To find the pressure at which LuVO4 (I4_1/amd) has an elastic constant C12 of 68 GPa (within 2 GPa), I ran PBEsol calculations in VASP. Calculations can only be done at 0, 3, 6 and 9 GPa.

The first run, at 0 GPa, gives 56 GPa. The first result, taken at the outermost setting, was under the target. The search can only move one way from there, so 6 GPa followed, giving 78 GPa. From the last two runs, a linear estimate lands at about 3.3 GPa. At 3 GPa, the closest setting available, the result is 68 GPa. The value is acceptably close to 68 GPa, so no further runs are needed.